This brief records a search for the strain along [100] under uniaxial stress that brings the mean nearest-neighbour distance of TiMoSi4 (Amm2) to 2.493 Å, to within 0.001 Å, using PBEsol as implemented in VASP 6.6.1. Only the settings -1.6, -0.8, 0, +0.8 and +1.6 % are accessible to the calculations.

A first calculation is made at 0 %, with the result 2.488 Å. At this stage the result is too low. It is known that stretching a crystal usually moves its atoms apart. The search therefore moves to +1.6 %, where the value is 2.499 Å.

From the last two runs, a linear estimate puts the target at approximately +0.73 %. The nearest setting that can be used is +0.8 %, which gives 2.494 Å. This lies within the tolerance, and the search ends here.